## Which of the crystals that contain indium has the wanted maximum zone-centre phonon frequency without LO shift?

Which of 10 crystals that contain indium has a maximum zone-centre phonon frequency without LO shift of 642.2 cm⁻¹, within 20.0 cm⁻¹? The maximum zone-centre phonon frequency without LO shift is calculated with PBEsol in VASP, one candidate at a time. Each candidate's mean atomic mass is given below. It does not need to be calculated:

\begin{tabular}{lrr}
\hline
candidate & structure & mean atomic mass (u) \\
\hline
Cs2NaInCl6 & Fm-3m & 61.6 \\
Al2In2Sb3As & Pmm2 & 90.5 \\
Al5InP6 & P3m1 & 36.3 \\
In4SbAs2P & R3m & 95.2 \\
Ga2InB2P5 & I-4m2 & 43.1 \\
Al2InP2N & Imm2 & 40.8 \\
InCuAg2 & P4/mmm & 98.5 \\
Sc2GaInN4 & C2/m & 41.3 \\
CaIn3 & Cu3Au type & 96.1 \\
In3NiPd & P3m1 & 101.9 \\
\hline
\end{tabular}

In earlier results for crystals that contain indium, crystals with a higher mean atomic mass mostly show a lower maximum zone-centre phonon frequency without LO shift. That is the rule used here to select candidates.

The first candidate is Al2In2Sb3As, with a maximum zone-centre phonon frequency without LO shift of 322.5 cm⁻¹. Since the result is too low, we pick a crystal with a lower mean atomic mass, namely Ga2InB2P5 (43.1 u), and get 645.2 cm⁻¹. Since the result lies within the tolerance, the search is over and this crystal is the one sought.